We seek the share of Pb replaced by Sn for which the density of LaPb3 (Cu3Au type) equals 10.0 g/cm³ within 0.2 g/cm³. The calculations are done with rev-vdW-DF2 using CP2K 2026.2. The set of possible settings was limited to 0, 33.3, 66.7 and 100 %.

A first calculation at 33.3 % returns 9.1 g/cm³. This undershoots the target. To learn which way to move, we try 100 %. The result is 7.1 g/cm³. Fitting a straight line to the last two runs points to about 3 %. We take 0 % as the nearest option. The result is 10.1 g/cm³. The tolerance is met, and the search stops after three runs.